Which of 10 crystals of space group I4/mmm has a formation energy of −2.28 eV/atom, within 0.06 eV/atom? We calculate the formation energy with MACE-MPA-0 in MACE 0.3.16, one candidate at a time.

From earlier calculations we already know the mean nearest-neighbour distance of every candidate, as the following table shows.

| candidate | mean nearest-neighbour distance (Å) |
|---|---|
| YAgPt2O4 | 2.052 |
| Ni2PtSi6 | 2.383 |
| FePd3 | 2.748 |
| Zr5C2N3 | 2.293 |
| Bi4P | 3.199 |
| SmHfSi | 2.933 |
| TaNbAl2Pb4O12 | 2.115 |
| Al4Ga | 2.853 |
| CuPt8 | 2.741 |
| Ti4CdP4S | 2.428 |

We can use a trend from earlier results for crystals of space group I4/mmm: those with a larger mean nearest-neighbour distance mostly show a higher formation energy.

First, Al4Ga is calculated, with a result of 0.01 eV/atom. The value is too high. TaNbAl2Pb4O12, whose mean nearest-neighbour distance is smaller at 2.115 Å, comes next and gives −2.29 eV/atom. The result is within the tolerance, so this is the crystal we were looking for.